### Finding the pressure that gives SrAl2Si2 (P-3m1) the wanted lattice parameter c

Goal: find the pressure that brings the lattice parameter c of SrAl2Si2 (P-3m1) to 7.181 Å within 0.010 Å, using PBE calculations in GPAW. My runs are limited to 0, 1.5, 3 and 6 GPa.

A first calculation at 0 GPa yields 7.445 Å. It is known that pressure usually shortens the lattice parameters. The value I have is too high, so I stepped to 1.5 GPa on the appropriate side and obtained 7.370 Å.

A linear estimate from the last two points puts the target near 5.3 GPa. I ran the closest setting, 6 GPa, and got 7.179 Å. This is close enough to the target of 7.181 Å, and the search ends after three runs.